We looked for the share of Al replaced by Ga at which the volume per atom of AlAgTeSe (I2_12_12_1) comes to 27.390 Å³, allowing a tolerance of 0.020 Å³. Each run used PET-OMat-S+D3(BJ) in UPET. Bear in mind that we can only look at 0, 25, 50, 75 and 100 %, since those are the settings for which runs can be done here.

Starting from 0 %, the first result is 27.062 Å³. The first run sat at one end of the available settings and its value came out too low. That leaves only the settings on one side, so the next run uses 50 %, which gives 27.218 Å³. The last step went the right way but not far enough, so the next run is at 75 %, further on. It gives 27.299 Å³. The direction was right, but the step fell short. The next run, at 100 %, gives 27.382 Å³. The run at 100 % gives 27.382 Å³, which lies within tolerance of the target, so the search stops after four runs.